### Finding the biaxial strain in the (111) plane that gives Sr2MgIrO6 (Fm-3m) the right volume per atom

The aim here is to find the biaxial strain in the (111) plane at which the volume per atom of Sr2MgIrO6 (Fm-3m) reaches 12.75 Å³, within 0.02 Å³. Calculations with PBE in VASP provide the answer. Runs are available at -1, 0, +1 and +2 % and at no other settings.

A first calculation at 0 % yields 12.59 Å³. So far the result is too low. Physics offers a guide here: stretching a crystal usually gives it more volume. Following that hint, the next run uses +1 % and yields 12.75 Å³. With 12.75 Å³ at +1 %, the target is met, and the search ends after two runs.